We look for the pressure at which Li4MgGeO4 (C2/m) has a band gap of 1.247 eV, within 0.020 eV, and run LAK calculations in VASP 6.6.1 to find it. All structures come from a prior relaxation with PBEsol. We pick the answer from 0, 2.5, 5 and 7.5 GPa, because those are the only settings we can run.

The first run, at 0 GPa, gives 0.974 eV.

We begin at the edge of the range and get a value that is too low. This leaves one direction open, so we continue with 2.5 GPa and obtain 1.116 eV.

From the last two runs, a linear estimate gives about 4.8 GPa. The nearest setting we can use is 5 GPa, and it gives 1.244 eV.

That is close enough to the target of 1.247 eV, and the search ends.